The lattice parameter c of ZrH (P4_2/mmc) is to be brought to 5.092 Å, within 0.004 Å, by a suitable choice of share of Zr replaced by Hf. The calculations use MACE-MPA-0 in MACE. For this question the available settings are 0, 6.25, 12.5 and 25 %. No other values can be computed.

The first run, at 6.25 %, gives 5.074 Å.

This is too low. With only one run, the direction is not yet known, so a second run is made at 12.5 %. It gives 5.051 Å.

A linear estimate from the last two results places the target near 1.4 %, so the next run is at 0 %, the closest setting. It gives 5.094 Å.

This is within the tolerance of the target, so the search ends after three runs.